Our question is simple to state: what thickness of a hydrogen-capped film with (10-10) faces brings the ionisation energy of SiGe (wurtzite) to 4.27 eV, to within 0.01 eV? Calculations with AM05 in SIESTA 5.4.2 will tell us. The structures used here were relaxed beforehand with PBEsol, another method. Runs are available at 6.8, 10.1, 13.5 and 16.9 Å and at no other settings.

Our starting point is 13.5 Å, which gives 4.20 eV. Since the value is too low and one run gives no direction, we probe at 6.8 Å. This gives 4.42 eV. With the target between the runs at 6.8 Å and 13.5 Å, the natural next step is 10.1 Å. There we obtain 4.27 eV. This result is close enough to the target, so the search stops after three runs.